A search by effective electron mass among crystals of 5 elements

We search 10 crystals of 5 elements for one whose effective electron mass equals 0.127 mₑ within 0.010 mₑ. Each candidate in turn gets a calculation with GLLB-SC in GPAW. PBEsol provides the relaxed crystal structures that these calculations start from. Earlier calculations give the minimum direct gap of each candidate, as the following table lists.

```
candidate             minimum direct gap (eV)
Cs3KIBrCl2 (P4/mmm)                       7.8
ZnBeCd4Te4Se2 (P3m1)                      1.0
Zn2Cd2Te2SeS (P3m1)                       1.4
CsKAgBiBr6 (F-43m)                        3.4
YAl2Ga4InN8 (Pm)                          2.7
Mg4SiGeSn2N8 (P1)                         3.5
YScGaInN4 (P2/m)                          0.9
ZnHgSnSe2S2 (C2)                          1.8
Cs2LiIrC6N6 (Fm-3m)                       8.3
BaNaZrBiO6 (F-43m)                        3.4
```

To choose among the candidates, the search uses what earlier results show for crystals of 5 elements, namely that a larger minimum direct gap mostly comes with a larger effective electron mass. A first calculation for ZnBeCd4Te4Se2 yields 0.111 mₑ. This is too low, so the next candidate has a larger minimum direct gap: Zn2Cd2Te2SeS, with 1.4 eV. It gives 0.132 mₑ. This value meets the target of 0.127 mₑ, so the search has found its crystal.